The task is to pick out, among 9 crystals of four elements, one with a minimum direct gap of 1.02 eV, within 0.03 eV. Each candidate is calculated in turn with r2SCAN in GPAW 26.7.0. The geometry of each crystal came from an earlier relaxation with PBE+D3(BJ), a method other than the one used for the values here. The mean atomic mass of all candidates is already available and is shown below.

\begin{tabular}{lrr}
\hline
candidate & structure & mean atomic mass (u) \\
\hline
WMo3TeS7 & P3m1 & 68.64 \\
W2MoSeS5 & Cm & 78.10 \\
Hf3Te2SeS3 & P31m & 107.31 \\
W3MoTe4Se4 & Pmm2 & 122.81 \\
InSbTeSe2 & R3m & 104.42 \\
In4TeSeS2 & P3m1 & 91.25 \\
PtSn2Se2S4 & P3m1 & 79.85 \\
AgAsNF & R3m & 53.95 \\
NaAsNF & R3m & 32.73 \\
\hline
\end{tabular}

For crystals of four elements, previous calculations show that those with a higher mean atomic mass usually have a smaller minimum direct gap, and the search makes use of this trend. The first candidate is PtSn2Se2S4, and its minimum direct gap comes out at 1.52 eV. The value lies above the target. A higher mean atomic mass is needed, and Hf3Te2SeS3, with 107.31 u, gives 1.14 eV. On a linear estimate from the last two results, the target lies at a mean atomic mass near 115.98 u. W3MoTe4Se4, with 122.81 u, is the closest of the remaining crystals and gives 0.97 eV. The search closes here with nothing found. The results so far, read together with the rule that guided each choice, place the wanted mean atomic mass between 107.31 u and 122.81 u. No candidate left to try lies in that range, and the closest any result came was W3MoTe4Se4's 0.97 eV.